Searching crystals of space group I-42m that contain sulfur for a chosen lattice parameter a

Which of 13 crystals of space group I-42m that contain sulfur had a lattice parameter a of 5.49 Å, within 0.06 Å? The lattice parameter a was calculated for one candidate at a time with PBEsol in SIESTA. The known mean atomic mass of the candidates is shown in the following table.

| candidate | mean atomic mass (u) |
|---|---|
| Hf3NbS8 | 74 |
| AlGaAg2S4 | 55 |
| Zn2AlCuS4 | 44 |
| AlGaCu2S4 | 44 |
| SrLi2GeS4 | 38 |
| ScZn2CuS4 | 46 |
| Al4CSN2 | 23 |
| HfAu4S4 | 122 |
| InCd2CuS4 | 66 |
| SrFePb2S6 | 75 |
| ScGaAg2S4 | 57 |
| ZrAu4S4 | 112 |
| SrCdPb2S6 | 81 |

This rule held for crystals of space group I-42m that contain sulfur in earlier results: those with a higher mean atomic mass mostly had a larger lattice parameter a. It shaped the order of the search.

The search began with Al4CSN2, which gave 4.71 Å.

With the result too low, the next pick was ScGaAg2S4, whose mean atomic mass was higher at 57 u. It gave 5.62 Å.

The last two points, on a straight line, placed the target at a mean atomic mass of about 52 u. Among those left, AlGaAg2S4 with 55 u came closest. Its result was 5.30 Å.

Here the trail went cold. The wanted crystal, going by the results and the rule that had shaped the search, needed a mean atomic mass between 55 u and 57 u. Every candidate still waiting to be tried fell outside those bounds. Of all the crystals computed, ScGaAg2S4's value of 5.62 Å had been the closest.